I want to find which of 11 crystals that contain gallium has a minimum direct gap of 1.5 eV, within 0.1 eV. I calculate the minimum direct gap for one candidate at a time with vdW-DF3-opt1 in Quantum ESPRESSO 7.5.

I collected the mean nearest-neighbour distance of the candidates from earlier calculations:

```
candidate,mean nearest-neighbour distance (Å)
GaAlAs2 (I-42d),2.46
GaSe (R3m),2.45
GaAlP2 (I-42d),2.37
GaN (wurtzite),1.95
Al3GaOs2 (C2),2.58
Ga2O3 (C2/m),1.87
GaInAsP (Pmc2_1),2.43
ScGaIn2O6 (P-6m2),2.03
GaN (NiAs type),2.14
GaN (P4_2/mnm),1.92
AgGaS2 (R3m),2.43
```

Among crystals that contain gallium, a larger mean nearest-neighbour distance has mostly gone with a smaller minimum direct gap in earlier results, so I let that guide the choice.

First run: Al3GaOs2, with a minimum direct gap of 0.9 eV. To bring the value up I chose GaAlP2, whose mean nearest-neighbour distance of 2.37 Å is smaller. Its result is 1.6 eV. Close enough to 1.5 eV. This is the one.